**Finding the pressure at which CdPb4Te5 (C2/m) reaches a target volume per atom**

Calculations with PBEsol in VASP are used to find the pressure that brings the volume per atom of CdPb4Te5 (C2/m) to 31.5 Å³, within 0.2 Å³. Calculations can be done at 0, 1.5, 3, 4.5 and 6 GPa and at no other setting.

At 0 GPa, the first run gives 32.1 Å³. It is known that pressure lowers the volume per atom. With the current value too high, the search continues at 1.5 GPa, which yields 31.1 Å³. No available setting meets the target. The target of 31.5 Å³ falls between the results of the neighbours 0 GPa and 1.5 GPa, neither of which is close enough, and the nearer one is 1.5 GPa at 31.1 Å³. Linear interpolation places the target at about 0.9 GPa.